Finding a set work function among films that contain aluminium

Search over 17 films that contain aluminium for a work function of 4.0 eV, within 0.1 eV. Method: PBE. Program: GPAW 26.7.0. One candidate per run.

The mean nearest-neighbour distance of each candidate is known from earlier calculations. The table lists them.

| candidate | crystal structure | film | mean nearest-neighbour distance (Å) |
|---|---|---|---|
| Al4W(110) | I4/m | 4.6 Å | 2.66 |
| LuYAlGe2Sn(100) | – | 10 Å, Lu at the surface | 2.79 |
| Ti2AlCu(110) | Pmmm | 9.3 Å | 2.68 |
| Al2Cu(110) | Immm | 9.0 Å | 2.67 |
| Li5Mg6Al9(100) | – | 10 Å, Mg at the surface | 2.80 |
| TiAl4(001) | – | 10 Å, Al at the surface | 2.72 |
| Al2CuAgPt(001) | – | 9 Å, Pt at the surface | 2.51 |
| AlP(0001) | R-3m | 13.2 Å | 2.36 |
| BaAl4(100) | I4/mmm | 9.1 Å | 2.86 |
| Al4P2S3(11-20) | P-6m2 | 7.5 Å | 2.29 |
| Al5Sb3As2(100) | – | 14 Å, As at the surface | 2.71 |
| AlInCu6(111) | – | 8 Å, In at the surface | 2.59 |
| Al3Cu2(10-10) | P-3m1 | 7.2 Å | 2.49 |
| TaAl12(001) | Im-3 | 3.8 Å | 2.72 |
| LaMgAlAu(110) | F-43m | 10.2 Å | 2.94 |
| Al3Co2Ag2(010) | Cm | 4.3 Å | 2.44 |
| TiAl4Cu(100) | P4/nmm | 4.0 Å | 2.53 |

For films that contain aluminium, earlier results indicate that the work function is mostly smaller where the mean nearest-neighbour distance is larger. The search uses this to decide which candidate to try. Starting with AlP(0001) gives a work function of 4.4 eV. Above the target. A larger mean nearest-neighbour distance is needed, so Al2CuAgPt(001) comes next, with 2.51 Å. Its result is 4.6 eV. Al2CuAgPt(001) goes against the rule of thumb. Its result is further from the target. The mean nearest-neighbour distance alone does not decide. The search continues. We are above the target, which points to a larger mean nearest-neighbour distance. The next candidate is TiAl4(001), with a mean nearest-neighbour distance of 2.72 Å, and it gives 3.8 eV. A straight line through the last two results puts the target at a mean nearest-neighbour distance of about 2.67 Å. Of the candidates left, Al2Cu(110) comes nearest, with 2.67 Å. It gives 4.0 eV. That matches 4.0 eV. Search done after four runs.